At which biaxial strain in the (100) plane does the density of BaSrTiSnO6 (Pmmm) come to 6.27 g/cm³, within 0.01 g/cm³? The search answers this with rigid-ion Morse calculations in LAMMPS. Calculations are available only at -1.2, 0, +1.2 and +2.4 %.

A first calculation at +1.2 % yields 6.10 g/cm³.

A result that is too low calls for a change of setting. The change is chosen because stretching a crystal usually lowers its density. −1.2 % is taken next. It yields 6.27 g/cm³. This value is close enough to the target. The search is complete.